We want the band gap of CdPbO2 (single layer) to come to 1.65 eV, give or take 0.01 eV, by changing the biaxial strain in its plane. Each run is a calculation with PBE+D3 in CP2K. Only the following settings are available for runs: -2, -1, 0, +1 and +2 %.

The run at 0 % comes first and gives 1.58 eV.

Too low, but a single point says nothing about the slope. We therefore run at -2 %, which gives 1.49 eV.

The linear estimate from the last two runs is about +1.6 %. The nearest setting we can use is +2 %, and it yields 1.65 eV.

Since this is within the tolerance, the search is finished after three runs.